# A target volume per atom for Os (hcp): search over the biaxial strain in the plane normal to [001]

The biaxial strain in the plane normal to [001] is sought at which the volume per atom of Os (hcp) reaches 13.88 Å³, within 0.04 Å³. This is answered by calculations with PBE in the unnamed plane-wave code. The runs are limited to -3, -2.5, -2, -1.5, -1, -0.5, 0, +0.5, +1, +1.5, +2 and +2.5 %.

The starting point is 0 %. There, 14.28 Å³ is found.

The present value is too high. The side to search is set by a known relation: stretching a crystal usually gives it more volume. Accordingly -0.5 % is used. It yields 14.18 Å³.

From a linear estimate, the target is expected near -2.00 %. So -2 % is used, as the closest setting. The result is 13.86 Å³.

This is within the tolerance, and the search ends.